Our target is a formation energy of -0.425 eV/atom for LaNi5 (P6/mmm), with a tolerance of 0.020 eV/atom. The setting we vary is the share of Ni replaced by Pt, and each run uses PBEsol in CP2K. Only the settings 0, 20, 80 and 100 % can be used for runs.

We start at 80 % and obtain -0.654 eV/atom. Since the result is too low and a single point says nothing about the direction, we add a run at 100 %, which gives -0.704 eV/atom. The result moved away from the target. A run on the other side, at 20 %, gives -0.423 eV/atom. The result is within the tolerance, which ends the search.